## Finding the biaxial strain in the (100) plane that gives Ti2NbCN2 (Amm2) a chosen strain normal to the plane

We look for the biaxial strain in the (100) plane that gives Ti2NbCN2 (Amm2) a strain normal to the plane of 0.332 %, to within 0.040 %. Each run is a PET-OMAD-S calculation in UPET 0.3.1. Each run must use one of the listed settings. These are -1, -0.5, +0.5 and +1 %.

Run one is at −0.5 %. It yields 0.174 %. Our value is too low. Because a crystal that is stretched in a plane usually gets thinner across it, the search moves toward −1 %. That run gives 0.354 %. The result matches 0.332 % within the tolerance. We stop here.